Runs with TASK in GPAW 26.7.0 are used to locate the strain along [1-100] under uniaxial stress at which the band gap of W4Se7S (P3m1) equals 0.664 eV, within 0.020 eV. The structures used here were first relaxed with PBE+D3(BJ). The calculations can be done at 0, +1.2, +2.4 and +3.6 % and at no other settings.

First run at +2.4 %: 0.786 eV. Above target. To find the direction, a second run at 0 %: 0.987 eV. A straight line through the last two runs reaches the target at about +3.9 %. Nearest available setting +3.6 %: 0.673 eV. The target was 0.664 eV, and this result is within tolerance. Done.